The task is to tune the thickness of a film with (11-20) faces for BeCdTeSe (P3m1) until its minimum direct gap is 2.974 eV, give or take 0.020 eV. Each run is a PBE0@PBE calculation in GPAW. The structures used here come from an earlier relaxation with PBE. Runs are possible only at 6.2, 8.3, 10.4 and 12.5 Å.

First run: 10.4 Å. Result: 3.090 eV. Too high. With one point the direction is unclear. A second run at 12.5 Å gives 2.985 eV. This is within the tolerance. The search ends after two runs.